Screening films with (111) faces by net spin moment per atom

We look for a net spin moment per atom of 1.687 μB, within 0.080 μB, among 10 films with (111) faces, calculating one candidate at a time with revPBE in SIESTA. The structures themselves were relaxed with PBEsol, not with the method used for the values. From earlier calculations we already know the density of states near the Fermi level for each candidate:

```
candidate,crystal structure,film,DOS within 0.2 eV of the Fermi level (states/eV per atom)
Co(111),fcc,16.0 Å,0.99
Fe3Ni(111),Cu3Au type,6.1 Å,1.07
Fe3Pt(111),Cu3Au type,8.5 Å,1.13
K2MoCl6(111),Fm-3m,5.6 Å,0.66
FePd3(111),Cu3Au type,8.8 Å,0.77
VNi2Si3(111),–,"12 Å, V at the surface",0.58
Fe2Ni3Pd3(111),–,"8 Å, Pd at the surface",0.72
FeNi3(111),–,"8 Å, Ni at the surface",0.78
Mn6Fe9Pt5(111),–,"11 Å, Mn at the surface",1.08
Fe9Pt5Ru6(111),–,"11 Å, Ru at the surface",1.32
```

Among films with (111) faces, a higher density of states near the Fermi level mostly goes with a larger net spin moment per atom, according to earlier results. This helps us choose.

The first candidate is FePd3(111), with a net spin moment per atom of 1.055 μB. The result is below the target, so we move to a higher density of states near the Fermi level. The crystal Co(111), at 0.99 states/eV per atom, gives 1.659 μB. This crystal meets the target within the tolerance, and the search ends after two runs.